## Candidates with a given minimum direct gap from crystals that contain sulfur

Using r2SCAN+rVV10 in VASP, the minimum direct gap is calculated candidate by candidate until one of the 13 crystals that contain sulfur comes within 0.10 eV of 1.18 eV. For the crystal structures, a prior relaxation with r2SCAN was used.

The following table lists the known mean atomic mass of each candidate.

```
candidate  structure  mean atomic mass (u)
NaAu3S2         C2/m                   113
La2HfS2N2      P-6m2                    78
TaNbS5        P2_1/m                    62
LiTaS3           R3c                    57
ZnAlGaS4         I-4                    41
NaInS2         I-42d                    50
ZrS2          Pca2_1                    52
Cd3Te2S         P3m1                   104
BaFe2S4         I4/m                    54
ZnS              R3m                    49
ZnGa2S4          I-4                    48
MgPb2SeS2     I4/mmm                    97
Cd2SeS          Pmmn                    84
```

For crystals that contain sulfur, earlier results suggest that the minimum direct gap is mostly smaller where the mean atomic mass is higher. Candidates are chosen with this in mind.

The search begins with Cd2SeS, which gives 0.36 eV. The result falls short of the target. Moving to a lower mean atomic mass, the next candidate is TaNbS5 (62 u), which gives 1.23 eV. With this result, the search has found its crystal.